The target is a minimum optical phonon frequency of 24 cm⁻¹, with a tolerance of 4 cm⁻¹. There are 9 crystals of two elements to choose from. We calculate them one at a time, with MACE-MPA-0+D3(BJ) in MACE.

Here are the candidates with their mean atomic mass. These values are known in advance.

| candidate | mean atomic mass (u) |
|---|---|
| WS2 (P6_3/mmc) | 82.7 |
| GaN (wurtzite) | 41.9 |
| Bi2Se3 (R-3m) | 131.0 |
| MgS (P6_3mc) | 28.2 |
| HfO2 (I4_1/amd) | 70.2 |
| CuI (wurtzite) | 95.2 |
| SnSe2 (CdI2 type) | 92.2 |
| HgSe (P3_221) | 139.8 |
| WSi2 (P6_222) | 80.0 |

Earlier work on crystals of two elements gives us a hint. If the mean atomic mass is higher, the minimum optical phonon frequency is mostly lower. We follow this hint when choosing.

1. Let us begin with MgS. Its minimum optical phonon frequency is 60 cm⁻¹.
2. The target is lower than this. We move to a crystal with a higher mean atomic mass. That is HfO2, at 70.2 u. The result is 100 cm⁻¹.
3. Here the rule of thumb fails. HfO2 moved us away from the target. The mean atomic mass does not explain everything. We continue. Since the result is above the target, I picked HgSe, whose mean atomic mass is higher, at 139.8 u. It came out at 27 cm⁻¹.

Here we have found the crystal we were looking for. No more candidates need checking.